The question: at which biaxial strain in the (001) plane does the strain normal to the plane of Ga2O3 (C2/m) reach −1.2 %, within 0.1 %? We answer it with PBEsol calculations in the unnamed plane-wave code. Runs are possible only at -2, -1, +1 and +2 %.

At +1 %, the first run gives −0.6 %.

So far the value is too high. Physics helps here: a crystal that is stretched in a plane usually gets thinner across it. The next run therefore uses +2 % and gives −1.2 %.

This meets the target of −1.2 %. The search took two runs.